# Finding the strain along [010] under uniaxial stress that gives TiSi (Pnma) a set mean nearest-neighbour distance

Goal: a mean nearest-neighbour distance of 2.485 Å ± 0.001 Å for TiSi (Pnma), by varying the strain along [010] under uniaxial stress. Calculations: r2SCAN, the unnamed code. Only the settings -1.5, 0, +1.5 and +3 % are available for runs.

The first run, at -1.5 %, gives 2.468 Å.

Because stretching a crystal usually moves its atoms apart, a value that is too low calls for +1.5 %. Result: 2.485 Å. This is within the tolerance of the target, so the search ends.